Calculations with PET-OMat-S in UPET 0.3.1 were used to establish at which biaxial strain in the (0001) plane the density of Ni (hcp) comes to 8.94 g/cm³, with a tolerance of 0.03 g/cm³. Of all conceivable settings, runs are possible only at -1.5, 0, +1.5 and +3 %.

An initial calculation at 0 % resulted in 9.01 g/cm³. It is known that stretching a crystal usually lowers its density. Because the current value is too high, +3 % was chosen next, and it yielded 8.68 g/cm³. With the target between the values at 0 % and +3 %, an intermediate setting of +1.5 % was chosen. This yielded 8.84 g/cm³. It was found that 8.94 g/cm³ falls between the results for 0 % and +1.5 %, which are neighbouring settings, while neither result is within the tolerance. The search was therefore ended without a match. 0 % is the closest, at 9.01 g/cm³. A linear estimate places the target at about +0.6 %.